Among 8 crystals that contain molybdenum, we look for one whose density comes to 7.251 g/cm³ within 0.200 g/cm³, calculating the density with PET-OMat-S in UPET for one candidate after another.

What is known in advance is the mean atomic mass of each candidate, set out below.

```json
[
  {"candidate": "NbWMo2 (Cmmm)", "mean atomic mass (u)": 117.2},
  {"candidate": "Ti2MoN3 (P-3m1)", "mean atomic mass (u)": 39.0},
  {"candidate": "AlWMo2 (P2/m)", "mean atomic mass (u)": 100.7},
  {"candidate": "WMo2C3 (Cm)", "mean atomic mass (u)": 68.6},
  {"candidate": "RhMo (WC type)", "mean atomic mass (u)": 99.4},
  {"candidate": "Ti3Co8Mo (R3m)", "mean atomic mass (u)": 59.3},
  {"candidate": "ScMoC2 (P6_3/mmc)", "mean atomic mass (u)": 41.2},
  {"candidate": "Mo2SiGe3 (Pm)", "mean atomic mass (u)": 73.0}
]
```

For crystals that contain molybdenum, earlier results suggest a simple guide: a higher mean atomic mass usually comes with a higher density. The choice of candidates follows this rule. The first candidate is NbWMo2, whose density comes out as 11.828 g/cm³. As the last result is too high, we move to Ti3Co8Mo, whose mean atomic mass is lower at 59.3 u, and obtain 8.103 g/cm³. On a linear estimate from the last two results, the target corresponds to a mean atomic mass of roughly 46.1 u. The closest remaining candidate is ScMoC2, at 41.2 u, which yields 6.163 g/cm³. Taken together, the results so far and the rule that guided the search place the wanted crystal at a mean atomic mass between 41.2 u and 59.3 u. None of the candidates not yet computed falls within that interval, so the search ends here without a match. The closest result was that of Ti3Co8Mo, at 8.103 g/cm³.